**Searching among crystals that contain vanadium for a crystal with a prescribed density of states near the Fermi level**

The task is to identify, among 13 crystals that contain vanadium, a crystal whose density of states near the Fermi level equals 0.929 states/eV per atom within 0.020 states/eV per atom. Calculations are performed with PBE in Quantum ESPRESSO for one candidate at a time.

For each candidate, the mean nearest-neighbour distance is already known from previous calculations, as the table shows.

| candidate | mean nearest-neighbour distance (Å) |
|---|---|
| V2PtP2Br2 (C2/m) | 2.411 |
| VAu4 (I4/m) | 2.846 |
| TiNbVN3 (Imm2) | 2.099 |
| VAl (WC type) | 2.720 |
| Ti3VSi4 (Pmmm) | 2.574 |
| Ti2NbVSi4 (Pmmm) | 2.555 |
| VSi2 (I4/mmm) | 2.565 |
| HfVSi4 (Amm2) | 2.520 |
| Ta2V3CN4 (P3m1) | 2.118 |
| HfV2MoN4 (P2/m) | 2.139 |
| VInAsN (P3m1) | 2.269 |
| VMoAs2 (P-6m2) | 2.538 |
| VBiN2F2 (Cmmm) | 2.000 |

The choice of candidate follows a trend seen in earlier results for crystals that contain vanadium: where the mean nearest-neighbour distance is larger, the density of states near the Fermi level is mostly higher as well.

For Ta2V3CN4, with which the search opens, the result is 0.374 states/eV per atom. This is too low, so the next candidate should have a larger mean nearest-neighbour distance. We choose VAu4, whose mean nearest-neighbour distance is 2.846 Å, and obtain 0.934 states/eV per atom. The crystal therefore matches the target within the tolerance and is the one the search was looking for.